At which biaxial strain in the (001) plane does the band gap of SiO2 (C2/c) come to 6.000 eV, within 0.010 eV? Calculations with AM05, performed in SIESTA, are used to answer this. Prior to these calculations, all structures were relaxed with PBEsol. Calculations are available only at the following settings: -4.5, -3, -1.5 and 0 %.

At 0 %, the initial run gives 5.772 eV. With the first run at the limit of the range giving too low a value, the remaining settings all lie on one side of it. Of these, −3 % is taken next. The result is 5.976 eV. The last step went in the right direction but not far enough. The next run, at −4.5 %, gives 6.006 eV. The result is close enough to the target, and the search stops after three runs. If interpolated between the runs, exactly 6.000 eV would correspond to approximately −4.20 %.